We look for a crystal among 11 niobium-doped crystals that contain carbon with a change in volume per atom of 0.58 %. A result within 0.07 % counts. Each candidate is calculated on its own with PET-MAD-S 1.6 in UPET 0.3.1.

Below is the distance to the site's neighbours of each candidate. These numbers are from earlier calculations.

\begin{tabular}{lrrr}
\hline
candidate & crystal structure & defect & mean distance to neighbours (Å) \\
\hline
Ta2W2CN3 & Cmm2 & Nb-doped, cell of 32 atoms & 2.2342 \\
Si4SnC5 & P3m1 & Nb-doped, cell of 40 atoms & 2.0324 \\
ZrTa2WC4 & Cmmm & Nb-doped, cell of 32 atoms & 2.2371 \\
VC & rock salt & Nb-doped, cell of 32 atoms & 2.1399 \\
HfTiC2 & R-3m & Nb-doped, cell of 28 atoms & 2.2314 \\
TiTa3C3 & R3m & Nb-doped, cell of 28 atoms & 2.2534 \\
ZrTaC2 & R-3m & Nb-doped, cell of 28 atoms & 2.2705 \\
ZrWCO & R3m & Nb-doped, cell of 28 atoms & 2.2852 \\
WSi4C5 & R3m & Nb-doped, cell of 40 atoms & 2.1149 \\
ZrHf2C2 & R-3m & Nb-doped, cell of 35 atoms & 2.3352 \\
Hf3TiC4 & C2/m & Nb-doped, cell of 32 atoms & 2.2643 \\
\hline
\end{tabular}

Earlier results for niobium-doped crystals that contain carbon show a trend. Those with a larger distance to the site's neighbours mostly have a smaller change in volume per atom. I used this to choose the next candidate. For Nb-doped Ta2W2CN3, the first candidate, we get 0.40 %. The result is below the target. The next candidate should have a smaller distance to the site's neighbours. We choose Nb-doped HfTiC2, at 2.2314 Å. It gives 0.54 %. That matches the target of 0.58 % within the tolerance. The search ends with this crystal.